**Screening crystals of space group P4/mmm by Young's modulus**

Among 11 crystals of space group P4/mmm, we look for one with a Young's modulus of 49 GPa, within 7 GPa. We calculate candidates one by one with PET-OMat-S in UPET 0.3.1. Previous calculations supply the mean nearest-neighbour distance for all candidates, which the table shows.

```
candidate	mean nearest-neighbour distance (Å)
TiVPb2O6	2.1283
CsRbAu2	3.6767
MoTe2O9	1.9069
Zn2Fe3Ni5	2.5063
Ti2SnBrN3	2.2367
TaNbW2	2.8112
Fe5Cu4Pt	2.5698
La2CuPd	3.1741
Ca2TaVO6	2.1372
Co5NiCu2	2.4734
TiRh2W	2.7343
```

Earlier results on crystals of space group P4/mmm point to a trend: where the mean nearest-neighbour distance is larger, the Young's modulus is mostly lower. This trend guides the choice.

For CsRbAu2, our first candidate, the Young's modulus is 17 GPa. That is too low, so we turn to a crystal with a smaller mean nearest-neighbour distance: La2CuPd, with 3.1741 Å. It gives 34 GPa. A straight line through the last two results puts the target at a mean nearest-neighbour distance of about 2.7306 Å. Of the candidates left, TiRh2W comes nearest (2.7343 Å), and it gives 220 GPa. We need a lower value, so we choose TaNbW2, with a larger mean nearest-neighbour distance of 2.8112 Å. Its result is 168 GPa. With a target of 49 GPa, the results and the search rule bound the mean nearest-neighbour distance below by 2.8112 Å and above by 3.1741 Å. No untried candidate lies within these bounds, so the search stops after four runs without a result. The closest result is that of La2CuPd, 34 GPa.